Finding a target Debye temperature among crystals of space group Pm-3m

The task here is to find, among 13 crystals of space group Pm-3m, a crystal whose Debye temperature is 164.95 K within 20.00 K. Each candidate is calculated in turn with MACE-MPA-0 in MACE.

The following table gives the mean nearest-neighbour distance for each candidate. All values come from earlier calculations.

```
candidate  mean nearest-neighbour distance (Å)
Cr3GaN                                  2.0701
ScAl3N4                                 2.1143
Ti3AuC                                  2.2494
Lu3MgO                                  2.5742
SnPb3O                                  2.7457
MgZn3O4                                 2.1601
Al3InSe4                                2.8025
Li3InB                                  2.3485
TiIn3N4                                 2.3153
MgCo3C                                  2.0416
Cd3PbTe4                                3.1289
Hf3TiC4                                 2.2976
Hf3CrN4                                 2.2338
```

Among crystals of space group Pm-3m, a larger mean nearest-neighbour distance mostly goes with a lower Debye temperature, as earlier results show. This tells us which candidates to try first.

Our first calculation is for MgCo3C, and the result is 522.59 K.

The result lies above the target, and we therefore turn to a crystal with a larger mean nearest-neighbour distance: Lu3MgO, whose mean nearest-neighbour distance is 2.5742 Å. It gives 247.27 K.

If the value changed linearly with the mean nearest-neighbour distance, the target would lie at about 2.7334 Å. Of the candidates still open, SnPb3O (2.7457 Å) is the closest, and it gives 151.94 K.

This value lies within the tolerance of the target, so this crystal is the one we were looking for.